Here the question is at which share of Ga replaced by In the lattice parameter b of Al2Ga3P5 (Cm) comes to 4.0144 Å (within 0.0090 Å). Calculations with PBEsol in VASP 6.6.1 provide the answer. Runs are available at 0, 33.3, 66.7, 83.3 and 100 % and at no other settings.

The first run, at 0 %, gives 3.8630 Å. Because the first run was already at a limit of the range and came out too low, the remaining choices all fall on one side. 66.7 % was next in line and produced 3.9844 Å. From a straight line through the last pair of results, the target should be reached near 83 %. The nearest setting available to us is 83.3 %, and it yields 4.0140 Å. The result falls within the tolerance, so this setting is the one we keep.